Computational search for a given electron affinity in films with (110) faces

The search concerns which of 11 films with (110) faces has an electron affinity of 4.2 eV to within 0.1 eV. Candidates are evaluated one by one using LDA in GPAW. The crystal structures had been relaxed beforehand with PBEsol.

For each candidate, the band gap obtained in earlier calculations is summarised in the table below.

| candidate | crystal structure | film | band gap (eV) |
|---|---|---|---|
| Na2Mg2SbAs(110) | Pmma | 9.0 Å | 0.794 |
| InAlN2(110) | I-42d | 10.0 Å | 1.011 |
| TiSnS4(110) | Imma | 12.5 Å | 0.375 |
| GaAgTe2(110) | I-42d | 8.9 Å | 1.200 |
| Ga2BiSb(110) | – | 9 Å, Sb at the surface | 0.243 |
| Ga2InN3(110) | – | 10 Å, In at the surface | 0.195 |
| SnO2(110) | rutile | 16.8 Å | 0.534 |
| ZnBeO2(110) | I-42d | 6.0 Å | 2.711 |
| InAs(110) | zinc blende | 6.4 Å | 0.370 |
| Be5Sn5As4P6(110) | – | 10 Å, As at the surface | 0.202 |
| GaCuSe2(110) | I-42d | 5.9 Å | 0.649 |

The choice of candidates is guided by earlier results for films with (110) faces, in which those with a larger band gap mostly show a smaller electron affinity. The search begins with GaCuSe2(110), for which an electron affinity of 4.7 eV is calculated. As the result is too high, InAlN2(110) is calculated next, its band gap of 1.011 eV being larger. It yields 4.6 eV. A straight line through the last two results places the target at a band gap of about 2.459 eV. Of the remaining candidates, ZnBeO2(110) (2.711 eV) lies closest and gives 3.9 eV. Since this result is too low, a crystal with a smaller band gap is selected next: GaAgTe2(110), with 1.200 eV, which gives 4.2 eV. This result is within the tolerance, so this crystal was identified as the one sought.